For LaCuO2 (R-3m), the biaxial strain in the (10-10) plane is to be found at which the band gap comes to 3.876 eV ± 0.001 eV. Each setting is calculated with HSE06 in the unnamed code. The possible settings for a run are limited to -1.6, -0.8, 0, +0.8 and +1.6 %, so the answer has to be found among these values.

Run 1 is made at 0 %. It gives 3.868 eV. The value lies below the target, and a single point does not tell the direction, so we try −0.8 % next and obtain 3.797 eV. After a step in the wrong direction, the search reverses, and the next run at +1.6 % returns 3.876 eV. The result lies close enough to the target of 3.876 eV, and the search stops after three runs.